## Which of the films with (10-10) faces has the wanted maximum atomic spin moment

Which of 14 films with (10-10) faces has a maximum atomic spin moment of 0.74 μB, within 0.10 μB? The maximum atomic spin moment is calculated with PBEsol in VASP, one candidate at a time.

The table below lists the mean nearest-neighbour distance of each candidate, taken from earlier calculations.

```
candidate          crystal structure                     film  mean nearest-neighbour distance (Å)
CrSb(10-10)                NiAs type                    6.8 Å                                 2.67
Mg4CuO5(10-10)                     –  14 Å, Cu at the surface                                 1.93
CoSn(10-10)                   P6/mmm                   10.5 Å                                 2.54
CoCu(10-10)                    P-3m1                    4.3 Å                                 2.42
CoPd(10-10)                     R-3m                    6.1 Å                                 2.45
CoPt(10-10)                     R-3m                    3.8 Å                                 2.47
NbFe2(10-10)                P6_3/mmc                    8.1 Å                                 2.43
CoRh(10-10)                     R-3m                    5.3 Å                                 2.46
NiPd(10-10)                     R-3m                    6.1 Å                                 2.46
NiCu(10-10)                     R-3m                    5.0 Å                                 2.40
Cs2ScCoBr6(10-10)              P-3m1                   19.7 Å                                 2.81
Ta3V2N5(10-10)                     –    8 Å, V at the surface                                 2.03
Cr3NiSb4(10-10)                P-3m1                    6.8 Å                                 2.60
Ni(10-10)                        hcp                   10.6 Å                                 2.41
```

For films with (10-10) faces, previous results suggest a simple guide: where the mean nearest-neighbour distance is larger, the maximum atomic spin moment is mostly larger as well. The candidates are picked with this in mind.

We begin with Cs2ScCoBr6(10-10). Its maximum atomic spin moment comes out as 1.86 μB. That is too high, so the next candidate has a smaller mean nearest-neighbour distance: CoSn(10-10), with 2.54 Å. It gives 0.76 μB. The search ends with CoSn(10-10), whose value of 0.76 μB meets the target of 0.74 μB. It took two runs.